## Thickness of a film with (001) faces needed to reach a target surface energy in SrSi (Cmcm)

The task is to find the thickness of a film with (001) faces at which SrSi (Cmcm) has a surface energy of 0.61 J/m², to within 0.01 J/m². The calculations use PBE in VASP 6.6.1. The data set covers the settings 6.1, 8.1, 10.1 and 12.1 Å and no others.

The first run, at 8.1 Å, gives 0.66 J/m².

The value is above the target. One run alone does not show the direction, so we try 6.1 Å next and obtain 0.71 J/m².

The value moved away from the target, so the next calculation goes the other way, to 12.1 Å. The result is 0.59 J/m².

The target lies between the results at 8.1 Å and 12.1 Å, so the next run is at 10.1 Å, between the two. It gives 0.62 J/m².

That result is close enough to the target of 0.61 J/m², and no further runs are needed.